Which of 11 crystals that contain tin has an effective hole mass of 0.69 mₑ, within 0.07 mₑ? We calculate the effective hole mass one candidate at a time with r2SCAN in VASP. The crystal structures had been relaxed with PBEsol before these calculations. For each candidate, the band gap from earlier calculations is listed here.

| candidate | structure | band gap (eV) |
|---|---|---|
| Sr3ZrSn2O9 | Cmmm | 3.37 |
| Si3GeSn2 | Cm | 0.38 |
| Si3Ge2Sn | Imm2 | 0.46 |
| HfSn3S8 | R-3m | 1.02 |
| Cs2SnPbBr3Cl3 | Pmmm | 1.16 |
| SiGe2SnO8 | P3m1 | 3.47 |
| MgCdGeSnO6 | R3 | 2.21 |
| GeSn3O8 | P2/m | 1.71 |
| Si20Ge2SnPb | P1 | 0.34 |
| TiSiSn2O8 | Cmm2 | 2.42 |
| PtSn3Se2S6 | C2 | 1.08 |

For crystals that contain tin, earlier results show that the effective hole mass is mostly larger where the band gap is larger. We let this guide the search.

For GeSn3O8, the first crystal calculated, the effective hole mass is 1.45 mₑ. The value is above the target. A smaller band gap is therefore sought, and Si3Ge2Sn (0.46 eV) is calculated next, giving 0.14 mₑ. The linear estimate from the last two results points to a band gap near 0.98 eV. The nearest remaining crystal is HfSn3S8 (1.02 eV), which gives 0.88 mₑ. The search ends here without a match. Going by the results so far and the rule that guided the search, the crystal we want should have a band gap between 0.46 eV and 1.02 eV, but none of the untried candidates falls in that range. The closest result came from HfSn3S8, at 0.88 mₑ.